# Setting the lattice parameter c of Al4GeC2 (R3m) through adjustment of the pressure

Using VASP 6.6.1 with PBE, a series of runs is made to locate the pressure at which the lattice parameter c of Al4GeC2 (R3m) matches 33.675 Å to within 0.040 Å. The available runs are restricted to 0, 1.5, 3 and 6 GPa.

The first run, at 6 GPa, gives 33.146 Å. The value so far is too low. Since pressure usually shortens the lattice parameters, the next setting lies on the side this indicates, and 1.5 GPa gives 33.701 Å. With this the target of 33.675 Å is met to within tolerance, and no further runs are needed. If the runs are interpolated, 33.675 Å itself would be reached at about 1.71 GPa.